## Refractive index of ZnTe (zinc blende) as a function of share of Zn replaced by Be

The aim is to find the share of Zn replaced by Be at which the refractive index of ZnTe (zinc blende) equals 2.814 to within 0.009. Calculations were performed with PBEsol in VASP. Calculations are available only at 25, 50, 75 and 100 %.

At 50 %, the first calculation yields 2.869. This is above the target. A single run does not show which direction to take, so a second run was made at 25 %, giving 2.933.

The last two results, connected by a straight line, meet the target at about 71 %. At 75 %, the closest available setting, the result is 2.810. With this result inside the tolerance, the search is complete. It required three runs.

The runs described above are listed below in the order in which they were performed.

```json
[
  {"share replaced (%)": 50, "long-wavelength refractive index": 2.869},
  {"share replaced (%)": 25, "long-wavelength refractive index": 2.933},
  {"share replaced (%)": 75, "long-wavelength refractive index": 2.810}
]
```